The question: at which biaxial strain in the (001) plane does the minimum direct gap of Si3GeC2 (Cc) reach 0.24 eV, within 0.01 eV? We answer it with PW91 calculations in VASP. These calculations start from structures relaxed with r2SCAN. Runs are possible only at -1.2, 0, +1.2 and +2.4 %.

Starting at 0 % gives 0.20 eV. That is below the target. A single run cannot tell the direction, so we also try -1.2 %. It gives 0.16 eV.

From the last two runs, a linear estimate gives about +1.2 %. The closest setting we can use is +1.2 %. This gives 0.24 eV. The tolerance is met, and no further run is needed.